The aim is to determine at which biaxial strain in the (001) plane the band gap of ScInSiGeO7 (P1) reaches 3.168 eV, within 0.005 eV. This is addressed with calculations at the PBE level in VASP. Calculations are available only at -1, -0.5, 0, +0.5 and +1 %.

The search begins at 0 %, where the result is 3.144 eV.

This is below the target. As a single run does not show which direction to take, a second run is made at −1 %. It gives 3.183 eV.

The last two results, joined by a straight line, point to about −0.62 %. The nearest available setting is used, at −0.5 %, and gives 3.166 eV.

The result meets the target of 3.168 eV within the tolerance, so the search stops after three runs.

For reference, all runs are collected in the table below in chronological order.

| strain (%) | band gap (eV) |
|---|---|
| 0 | 3.144 |
| −1 | 3.183 |
| −0.5 | 3.166 |